For WP (Pnma), the volume per atom should reach 14.519 Å³, within 0.004 Å³. The strain along [100] under uniaxial stress needed is found with PET-MAD-S 1.6 in UPET. The choice is limited to -1, -0.5, 0, +0.5 and +1 %, since runs are possible only there.

At +1 %, the first run gives 14.577 Å³. So far the result is too high, and stretching a crystal usually gives it more volume. The search therefore continues with 0 %, giving 14.543 Å³. A linear estimate from the last two runs puts the target near -0.71 %. The closest available setting is -0.5 %, which gives 14.519 Å³. That is close enough to 14.519 Å³. The search needed three runs in all.